### Crystals of space group P3m1 screened by effective hole mass

Of 13 crystals of space group P3m1, one with an effective hole mass of 0.658 mₑ, within 0.040 mₑ, is sought. Each candidate is calculated in turn with PBE+D3(BJ) in VASP 6.6.1. The band gap of each candidate is known from earlier calculations:

| candidate | band gap (eV) |
|---|---|
| Zn2PI | 0.81 |
| Al3Ga5Te8 | 0.32 |
| Mg8Se3S5 | 2.73 |
| Ca2BrCl3 | 4.94 |
| In8Se7S | 0.32 |
| BiTeI | 1.14 |
| TiSnS4 | 0.39 |
| Ag4I3Cl | 1.10 |
| LuAlO3 | 3.03 |
| Pb2I3Br | 2.21 |
| ZrSnS4 | 0.89 |
| SiGeN2 | 1.44 |
| HfSn3Se6S2 | 0.56 |

Trend for crystals of space group P3m1 from earlier results: larger band gap, mostly larger effective hole mass. The candidates are chosen accordingly. For Al3Ga5Te8, the first candidate, the effective hole mass is 0.216 mₑ. The result falls short of the target. Next: Pb2I3Br, whose band gap is larger (2.21 eV). Result: 1.093 mₑ. The last two results, joined by a straight line, place the target near a band gap of 1.27 eV. BiTeI, with 1.14 eV, comes nearest and gives 0.649 mₑ. The target is 0.658 mₑ, and this crystal meets it. Total: three runs.